Finding the pressure at which LiCu4As2P (P4/mmm) reaches a target volume per atom

This workflow looks for the pressure that brings the volume per atom of LiCu4As2P (P4/mmm) to 15.4 Å³, allowing a deviation of 0.2 Å³, and answers the question with PBEsol calculations in VASP. Runs are possible only at the following settings: 0, 4, 8, 12 and 16 GPa.

A first calculation at 0 GPa yields 18.9 Å³. It is known that pressure lowers the volume per atom. With the value so far too high, the workflow continues on the side this indicates and calculates 4 GPa, which yields 17.7 Å³. Following a straight line through the previous two runs, the target should lie near 11.7 GPa. The nearest setting that can be used is 12 GPa, and it yields 15.5 Å³. Since the result falls inside the tolerance, the search is complete after three runs.

For reference, the runs described so far are listed below in the order in which they were performed.

| pressure (GPa) | volume per atom (Å³) |
|---|---|
| 0 | 18.9 |
| 4 | 17.7 |
| 12 | 15.5 |